This search finds the biaxial strain in the (100) plane for which the mean nearest-neighbour distance of In2AsP (Pm) equals 2.578 Å within 0.001 Å. Calculations: PET-OMAD-S, UPET. The available settings are 0, +0.5, +1 and +1.5 %. No other settings can be run.

A first calculation at 0 % returns 2.569 Å.

The value so far is too low. Since stretching a crystal usually moves its atoms apart, the next setting is +0.5 %. It gives 2.573 Å.

From the last two runs, a straight line hits the target at roughly +1.12 %. At +1 %, the closest setting, the result is 2.577 Å.

That matches 2.578 Å within the tolerance, and the search is done.